The search is for one of 11 crystals that contain hafnium with a formation energy of −2.636 eV/atom, give or take 0.090 eV/atom. Each candidate is calculated in turn with PBEsol in VASP 6.6.1.

From previous calculations, the candidates have these values of mean nearest-neighbour distance:

```
candidate           mean nearest-neighbour distance (Å)
HfC (NiAs type)                                  2.3495
Hf3Nb3B4 (Amm2)                                  2.2383
HfTa3 (Cmmm)                                     2.8218
Zr6HfRuN8 (P2/m)                                 2.2194
HfTi4VN6 (P3m1)                                  2.1075
ZrHfGe2O8 (Cm)                                   1.8653
HfWMo2N4 (P3m1)                                  2.1764
HfNbSi2 (R-3m)                                   2.5785
Ba2ZrHfO6 (P4/mmm)                               2.2535
Hf2SnPb3O9 (Cm)                                  2.1103
Hf2Ge3O10 (C2/m)                                 1.9179
```

Previous results give us a rule of thumb for crystals that contain hafnium. When their mean nearest-neighbour distance is larger, their formation energy is mostly higher too, and this guides the choice.

Our first calculation, for HfTa3, gives 0.087 eV/atom. The value lies above the target. A crystal with a smaller mean nearest-neighbour distance should help, so HfWMo2N4 (2.1764 Å) is next, giving −0.797 eV/atom. The result is above the target, so we turn to a crystal with a smaller mean nearest-neighbour distance, namely ZrHfGe2O8 (1.8653 Å), which gives −2.611 eV/atom. That matches the target of −2.636 eV/atom, so this crystal is the one the search was after.